**Setting the uniaxial stress of ZnPt6Sn (P4/mmm) through the strain along [001] under uniaxial stress**

The aim here is to find the strain along [001] under uniaxial stress at which ZnPt6Sn (P4/mmm) has a uniaxial stress of 2.447 GPa, within 0.200 GPa, using PET-OMat-S calculations in UPET 0.3.1. Calculations can be carried out only at -2.4, -1.2, +1.2 and +2.4 %, so any answer is restricted to these settings.

Starting at +1.2 % gives a value of 1.107 GPa.

Because more stretching needs more tensile stress and the current value is too low, the workflow selects +2.4 % as the next setting. It returns 2.340 GPa.

The result is close enough to 2.447 GPa, and the search stops here after two runs.